On the biaxial strain in the (0001) plane required for a given Debye temperature in SiC (P3m1)

Using Quantum ESPRESSO 7.5 and PBEsol, a series of runs was performed on SiC (P3m1) to locate the biaxial strain in the (0001) plane at which its Debye temperature equals 1086.31 K within 1.00 K. Results can be obtained at -1.5, -0.75, 0, +0.75 and +1.5 %, but not at intermediate or further settings.

The first run, at -1.5 %, gives 1100.50 K. The value from the first run, taken at an end of the range, was too high. Since the search cannot go further in that direction, it proceeds to 0 %, where the value is 1091.68 K. According to a straight line through the last two values, the target should be met at roughly +0.91 %. The run at +0.75 %, the nearest setting available, gives 1086.25 K. This agrees with the target of 1086.31 K within the tolerance, and the search ends after three runs.